Using PBEsol in VASP 6.6.1, I looked for the biaxial strain in the (001) plane that brings the strain normal to the plane of FeAg2SnS4 (Fmm2) to 2.744 %, to within 0.300 %. I should say that runs are possible at -2, -1, +1 and +2 % and at nothing in between.

Starting at +2 %, the result was -2.769 %. Up to now the value is too low. It is known that a crystal that is stretched in a plane usually gets thinner across it. Following that, the search moves on to +1 %, where the result is -1.374 %. A straight line through the last two runs reaches the target at about -2.0 %. The nearest setting available is -2 %, which gave 2.690 %. That meets the target within the tolerance, so there was no need to go further. In all, the search used three runs.